## Finding a crystal with a chosen minimum direct gap among crystals with the rock-salt structure

Here we ask which of 11 crystals with the rock-salt structure comes within 0.30 eV of a minimum direct gap of 3.43 eV. Calculations with G0W0@PBE in VASP are run for one candidate after another. All calculations start from crystal structures relaxed with PBE.

The table below lists the mean atomic mass of each candidate, which is already known.

```
candidate  mean atomic mass (u)
LiI                          67
AgI                         117
KF                           29
RbF                          52
NaF                          21
TlI                         166
LiF                          13
LiCl                         21
CsF                          76
RbCl                         60
NaCl                         29
```

Among crystals with the rock-salt structure, a higher mean atomic mass usually goes with a smaller minimum direct gap, according to earlier results. This helps us decide which candidate to try next.

1. Starting with LiCl, we find a minimum direct gap of 8.78 eV.
2. We are too high, which points to a crystal with a higher mean atomic mass. With 117 u, AgI fits, and it gives 3.26 eV.

That does it: AgI gives 3.26 eV, close enough to 3.43 eV, and we needed two runs.